Among 13 crystals that contain silicon, we look for an effective hole mass of 0.940 mₑ with a tolerance of 0.090 mₑ. The effective hole mass of each candidate is calculated with r2SCAN+rVV10 in VASP 6.6.1, one at a time. The crystal structures were relaxed beforehand with a different method, PBEsol. The following table gives the band gap of the candidates, taken from earlier calculations.

```
candidate,structure,band gap (eV)
Si3SnO8,Immm,4.4
Si9Ge,R3m,0.7
Si3Ge4Sn3,Cm,0.4
ZrSiO4,P2_12_12,3.6
TiSi2N4,R3m,2.0
Si2GeSnO8,Pmmm,3.1
Ti2SiGeN4O2,P1,2.8
SiGe5N8,R-3m,2.7
ScInSi2O7,C2,4.2
ScInSi2O7,C2/c,4.2
Hf2TiSiO8,Imm2,2.7
SiGe2SnO8,C2/m,2.5
SiGe9,I-4m2,0.6
```

Among crystals that contain silicon, a larger band gap mostly goes with a larger effective hole mass, as earlier results show. We use this to choose among the candidates.

We start with Ti2SiGeN4O2, which gives 1.820 mₑ. To lower the result, we choose a smaller band gap. The candidate TiSi2N4 (2.0 eV) gives 0.967 mₑ. The result lies within the tolerance around the target, which makes this crystal the answer to the search.